The question was at which biaxial strain in the (10-10) plane the strain normal to the plane of BaSi2 (CdI2 type) reaches -2.29 %, within 0.20 %. It was answered by calculations with SevenNet-0 in SevenNet. The settings at which runs are possible are limited to -1.5, -0.75, +0.75 and +1.5 %.

First, a run at -1.5 % was made, giving 2.66 %.

It is known that a crystal that is stretched in a plane usually gets thinner across it. With the current value too high, the search was therefore moved to +0.75 %, where -1.16 % was found.

The last two runs, joined by a straight line, reach the target at about +1.42 %. The run at +1.5 %, the nearest available setting, gave -2.25 %.

This lies within the tolerance, and the search was stopped after three runs.